For Si5Ge3 (P-43m), the pressure is sought at which the maximum zone-centre phonon frequency without LO shift equals 473 cm⁻¹ within a tolerance of 1 cm⁻¹. The calculations are done with PBEsol in VASP 6.6.1. A run may be performed at each of the settings 0, 0.5, 1, 1.5 and 2 GPa, but at no other setting.

The search begins at 0 GPa, where the result is 466 cm⁻¹.

The first run, at the extreme setting, gave a value that was too low, which leaves only one direction open. The run at 1 GPa comes next and yields 473 cm⁻¹. This result is acceptable within the tolerance, which ends the search.